**Exercise: finding a target mean nearest-neighbour distance among crystals that contain niobium**

Using VASP with SCAN, we calculate the mean nearest-neighbour distance of 17 crystals that contain niobium, one at a time, looking for a value of 3.00 Å within 0.03 Å.

For every candidate, the mean atomic mass is already known and is given in the following table.

\begin{tabular}{lrr}
\hline
candidate & structure & mean atomic mass (u) \\
\hline
NbAs & NiAs type & 83.9 \\
TiNb5N6 & Cmmm & 49.7 \\
Ba2NbBiO6 & P4/mmm & 67.3 \\
NbOF2 & P4/mmm & 36.7 \\
TiNbVN3 & P3m1 & 39.0 \\
Nb3Ge & Cu3Au type & 87.8 \\
TiNbPb2O6 & P4/mmm & 65.1 \\
Hf3Nb2S10 & I4/mmm & 69.5 \\
NaMg14Nb & P-6m2 & 28.5 \\
TiTaNb2C2 & P3m1 & 73.1 \\
Nb3Sn & Cu3Au type & 99.4 \\
Nb3Ga & Pm-3n & 87.1 \\
NbNi3 & Pmmn & 67.2 \\
TiNb & CsCl type & 70.4 \\
TiNbCN & Cm & 41.7 \\
NbSi2 & I4/mmm & 49.7 \\
TaNbTe8 & P422 & 129.5 \\
\hline
\end{tabular}

Earlier results for crystals that contain niobium show that those with a higher mean atomic mass mostly have a larger mean nearest-neighbour distance, and we use this to guide the choice.

The first candidate is NbNi3, whose mean nearest-neighbour distance comes out at 2.51 Å.

Too low. A higher mean atomic mass should help, so Nb3Sn is next, with a mean atomic mass of 99.4 u. It gives 2.98 Å.

The target of 3.00 Å is met within the tolerance, so this is the crystal we wanted.